Adjusting thickness of a film with (110) faces to reach a chosen electron affinity in AlN (zinc blende)

Goal: an electron affinity of 2.768 eV (tolerance 0.010 eV) for AlN (zinc blende), by adjusting the thickness of a film with (110) faces. Method: r2SCAN in GPAW 26.7.0. The available settings are limited to 6.2, 7.7, 9.3 and 10.8 Å, and I have no runs at any other value.

Starting point: 10.8 Å, result 2.617 eV. I started at the end of the available range and got a value that was too low. That leaves only the settings on one side, and I continued with 9.3 Å, which gave 2.674 eV.

The last step went the right way but not far enough, so I ran 7.7 Å next. It gave 2.768 eV. The result lies within the tolerance of the target, so no further runs are needed.